**A target minimum optical phonon frequency among crystals of space group Fm-3m**

The task is to find, among 13 crystals of space group Fm-3m, one with a minimum optical phonon frequency of 65 cm⁻¹, give or take 7 cm⁻¹. Each candidate is calculated in turn with r2SCAN in GPAW 26.7.0. The following table shows the volume per atom of each candidate. These values come from earlier calculations.

| candidate | volume per atom (Å³) |
|---|---|
| Li3Bi | 19.0 |
| Cs2LiLuCl6 | 28.2 |
| Cs2LiLaCl6 | 30.7 |
| Ca2FeH6 | 9.5 |
| Na3Au | 23.9 |
| Cs2SnI6 | 46.2 |
| Au3Sn | 19.4 |
| Cs2LiInCl6 | 27.6 |
| Mg2FeH6 | 7.2 |
| Na3Hg | 27.9 |
| Cs2SnBr6 | 36.8 |
| ZrZn3 | 16.0 |
| Cs2TeI6 | 46.8 |

For crystals of space group Fm-3m, the volume per atom and the minimum optical phonon frequency tend to move in opposite directions. Earlier results show that a larger volume per atom mostly means a lower minimum optical phonon frequency. The search follows that hint.

The search opens with Cs2SnBr6. Its minimum optical phonon frequency is 34 cm⁻¹. The result is too low. The next pick is Cs2LiLaCl6, with a smaller volume per atom of 30.7 Å³. It returns 25 cm⁻¹. With Cs2LiLaCl6, the value went the wrong way. The volume per atom clearly does not tell the whole story. We continue. Since the result lies below the target, the next candidate should have a smaller volume per atom. The crystal Na3Au, with 23.9 Å³, gives 69 cm⁻¹. The result falls within the tolerance. This is the crystal the search set out to find.